For NaCl (rock salt), the question is which pressure yields a minimum direct gap of 5.713 eV, within 0.040 eV. The answer is sought through PBEsol calculations performed with Quantum ESPRESSO 7.5. Results can be obtained at 0, 2, 4, 6 and 8 GPa. Intermediate or additional settings are not available.

A first calculation is made at 0 GPa, with the result 5.018 eV. An extreme setting was used for the first run, and the resulting value fell short of the target. The remaining settings all lie on one side of it. Of these, 4 GPa came next and gave 5.499 eV. From the last two runs, a linear estimate puts the target at approximately 5.8 GPa. The nearest setting that can be used is 6 GPa, which gives 5.694 eV. The target is thereby reached within the tolerance, which ends the search after a total of three runs.